Which of these 14 crystals that contain indium has a band gap of 1.258 eV, within 0.200 eV? We calculate the band gap with HSE03 in VASP, one candidate at a time. Before these calculations, the structures had been relaxed with PBE, which is not the method used for the values here.

We do know one thing in advance: the mean atomic mass of each candidate, listed below.

```
candidate	structure	mean atomic mass (u)
YScInN3	P-3m1	48.45
ScGa2InO6	R3	39.52
In3Sb2As	I-4m2	110.48
AlIn3N4	P3m1	53.43
InB2N3	Cm	29.74
AlGa2InO6	R3	37.72
In3SbAs2	I-4m2	102.68
In4As3P	P-43m	89.38
ScInN2	P4/nmm	46.95
AlInP2	Cm	50.94
YGa2InO6	R3	43.92
AlInAsP	Pmm2	61.92
ScGaInN3	P3m1	45.25
Y3GaIn2N6	P4mm	54.18
```

Earlier results for crystals that contain indium show that those with a higher mean atomic mass mostly have a smaller band gap. We use this to guide the choice. For YScInN3, our first candidate, the calculation gives 1.698 eV. The result is above the target, so the next candidate should have a higher mean atomic mass. We take Y3GaIn2N6, whose mean atomic mass is 54.18 u, and get 1.075 eV. So this crystal fits the target within the tolerance, and we stop here.